Search over pressure for a target density of In2Ge2O7 (C2/m)

The question addressed is at which pressure the density of In2Ge2O7 (C2/m) reaches 5.40 g/cm³, within 0.03 g/cm³. This is answered by revPBE calculations in SIESTA. The runs are limited to 0, 3, 6 and 12 GPa, and no other settings can be calculated.

A first run was made at 0 GPa, giving 5.25 g/cm³. Because pressure raises the density, a value that is too low indicates on which side the next setting should lie. The run is therefore made with 6 GPa. It gives 5.51 g/cm³. According to a straight line through the last two points, the target lies at about 3.5 GPa. A run at the nearest setting, 3 GPa, yielded 5.38 g/cm³. This agrees with the target of 5.40 g/cm³ within the tolerance. The search is therefore completed, after three runs.